# Finding a crystal with the wanted electron affinity among films that contain carbon

This page records a search among 8 films that contain carbon for an electron affinity of 3.165 eV (tolerance 0.090 eV). Calculations were done one by one with PBE in GPAW with local orbitals.

The band gap of each candidate is already known from earlier calculations, and I list it in the table below.

```
candidate,crystal structure,film,band gap (eV)
NaLiC2(100),Imm2,4.1 Å,3.8
Si2GeC(11-20),R3m,3.6 Å,0.9
SnC(110),zinc blende,"3.6 Å, H-capped",3.1
SiC(110),zinc blende,"10.9 Å, H-capped",1.9
Si3Ge2SnC2(11-20),P3m1,3.6 Å,0.7
CaPbB4C4(100),I422,10.8 Å,0.6
SiGe2Sn3C6(010),Cm,15.3 Å,0.4
TaSiC2(11-20),R3m,6.4 Å,0.2
```

Earlier results for films that contain carbon show that those with a larger band gap mostly have a smaller electron affinity. I used this to guide the choice.

First candidate: SiGe2Sn3C6(010), with 4.410 eV.

That is too high, so next is a crystal with a larger band gap: SiC(110), with 1.9 eV. It gives 3.148 eV.

This is the crystal I was looking for, so the search ends here.